The question is at which strain along [0001] under uniaxial stress the transverse strain of CdHgTeSe (R3m) reaches -0.130 %, within 0.030 %. Calculations with Stillinger-Weber in LAMMPS 22 Jul 2025 are used to answer it. No settings other than -1, -0.5, +0.5 and +1 % could be computed in this series.

The initial run at -1 % returned 0.275 %. Since the value so far is too high and a crystal that is stretched in one direction usually shrinks across it, the search continued with +0.5 %. This run gave -0.147 %. The result agrees with the target of -0.130 % within the tolerance, so no further runs are needed. The search took two runs.